Locating a target Young's modulus among crystals that contain hafnium

Which of 12 crystals that contain hafnium has a Young's modulus of 87.29 GPa, within 10.00 GPa? The Young's modulus is calculated with MACE-MPA-0 in MACE for one candidate at a time. For each candidate the volume per atom is already known from earlier work of this kind and appears in the table that follows.

\begin{tabular}{lrr}
\hline
candidate & structure & volume per atom (Å³) \\
\hline
Hf2CrN3 & C2/m & 10.69 \\
ZrHfV2S8 & P1 & 18.10 \\
HfTiGa2As2 & C2 & 16.67 \\
Hf3TiC4 & Cmmm & 12.07 \\
Hf2NiIr & P4/mmm & 16.95 \\
HfTaSi2Ge2 & C2 & 16.05 \\
Ba2HfRuO6 & P4/mmm & 14.21 \\
Hf4ZnCdO10 & Amm2 & 14.31 \\
Hf2SeN2 & Immm & 17.61 \\
ZrHfN2 & P4/mmm & 11.94 \\
ZrHfSiSnO8 & I-4m2 & 12.45 \\
Hf12CoAgBi4 & P-62m & 21.87 \\
\hline
\end{tabular}

Earlier results for crystals that contain hafnium show that those with a larger volume per atom mostly have a lower Young's modulus. This relation guides the choice among the candidates. ZrHfSiSnO8 is taken first, with a result of 163.15 GPa. Since the value is too high, Hf4ZnCdO10 is chosen next for its larger volume per atom of 14.31 Å³. It yields 131.11 GPa. By a linear estimate, a volume per atom of about 16.85 Å³ should meet the target. Among the remaining crystals, Hf2NiIr lies nearest with 16.95 Å³. Its result is 81.87 GPa. The result agrees with 87.29 GPa within the tolerance, which identifies this crystal as the one sought.